## Target density of Al2GaPtRu2 (Cmmm): scan in pressure

At which pressure does Al2GaPtRu2 (Cmmm) reach a density of 10.46 g/cm³, within 0.02 g/cm³? This is determined by calculations with PBE in the unnamed plane-wave code. Runs exist for 0, 2.5, 5, 7.5 and 10 GPa only. Other settings are not covered.

Run 1: 0 GPa, result 10.35 g/cm³.

The current value is too low. Since pressure raises the density, the next setting is 2.5 GPa, which gives 10.47 g/cm³.

That lies within the tolerance, so no further runs are made.